## Dependence of the volume per atom of Si2Bi2O (I4/mmm) on pressure

The question is which pressure brings the volume per atom of Si2Bi2O (I4/mmm) to 28.577 Å³, within 0.100 Å³. It is answered by PBE calculations carried out with VASP 6.6.1. Runs are available at 0, 1, 2 and 3 GPa and at no intermediate or further settings.

A first run at 0 GPa results in 30.656 Å³. The result so far is too high. Since pressure lowers the volume per atom, the next run used 1 GPa, which gave 29.885 Å³.

From the last two runs, a linear estimate gives roughly 2.7 GPa. The next run is therefore at 3 GPa, the nearest possible setting, and gives 28.530 Å³. At 3 GPa, the result of 28.530 Å³ meets the target of 28.577 Å³. In total three runs were needed.